Crystals of space group Imm2: search by density of states near the Fermi level

The task is to find, among 11 crystals of space group Imm2, one with a density of states near the Fermi level within 0.020 states/eV per atom of 0.592 states/eV per atom. Each candidate requires a separate PBE+D3(BJ) calculation in VASP.

Earlier calculations give the following values of mean nearest-neighbour distance for the candidates.

| candidate | mean nearest-neighbour distance (Å) |
|---|---|
| B4AsN3 | 1.533 |
| B4SbN3 | 1.493 |
| TiAlPd4I2 | 2.649 |
| B3SbN4 | 1.480 |
| P2CO5 | 1.501 |
| AlB3As2N2 | 1.767 |
| VTeBrCl | 2.492 |
| AlB3Sb4 | 2.226 |
| VSeBrCl | 2.426 |
| VSBrCl | 2.351 |
| InAgBi | 3.112 |

For crystals of space group Imm2, earlier results indicate that the density of states near the Fermi level is mostly higher where the mean nearest-neighbour distance is larger. The search uses this as a guide.

The first candidate is B3SbN4, with a density of states near the Fermi level of 0.215 states/eV per atom. Too low. Next: VSBrCl, with a larger mean nearest-neighbour distance (2.351 Å). Result: 0.595 states/eV per atom. The tolerance is met, and this crystal is the one looked for. The search took two runs.